For MoAsI (Pnma), the pressure is varied until the mean nearest-neighbour distance is within 0.0009 Å of 2.5926 Å. All runs use LDA in CP2K. Calculations are available only at 0, 2, 4 and 6 GPa.

The first run, at 0 GPa, gives 2.6038 Å. Value so far: too high. Physically, pressure usually brings the atoms closer together. The search therefore moves to 2 GPa, with the result 2.5980 Å. Fitting a straight line to the last two results puts the target near 3.9 GPa. The run at 4 GPa, the closest available setting, gives 2.5924 Å. The result matches 2.5926 Å within the tolerance. The search ends after three runs.